Exercise: at which thickness of a film with (110) faces does the electron affinity of ZnTe (zinc blende) reach 3.21 eV, within 0.03 eV? We answer this with RPBE calculations in GPAW. The geometries used here come from an earlier relaxation with PBEsol. Consider only 4.3, 8.6, 12.9 and 17.2 Å, since runs at any other setting are not possible here.

The first run, at 4.3 Å, gives 2.61 eV. At the outermost setting the value is too low. The remaining candidates all lie on one side, and the next is 12.9 Å. This run gives 3.11 eV. The value moved toward the target but did not reach it, so we continue to 17.2 Å. The result is 3.20 eV. The tolerance is satisfied, and the search is complete.